Search over strain along [001] under uniaxial stress for the target volume per atom of CsF (rock salt)

Runs with rSCAN in GPAW determine at which strain along [001] under uniaxial stress the volume per atom of CsF (rock salt) equals 26.97 Å³, within 0.02 Å³. Only the settings -0.8, 0, +0.8 and +1.6 % are available for runs.

A first run at 0 % returns 27.10 Å³.

The current result is too high, and stretching a crystal usually gives it more volume. The next run therefore uses −0.8 % and yields 26.98 Å³. This value falls within the tolerance, and the search concludes.